At what pressure does Al2GaBN4 (P3m1) reach a change in volume per atom of -4.8 %, to within 0.2 %? Calculations with PBEsol in VASP 6.6.1 answer this. Only the settings 3, 6, 9 and 12 GPa are available for runs.

The search begins with a run at 3 GPa, giving -1.3 %. The first run used the setting at one end of the range, and its value came out too high. That leaves only the settings on one side, so 6 GPa is tried next. It gives -2.6 %. From a straight line through the last two runs, the target should lie near 11.1 GPa. A run at 12 GPa, the nearest setting on offer, gives -4.9 %. The result lies within the tolerance, which ends the search after three runs.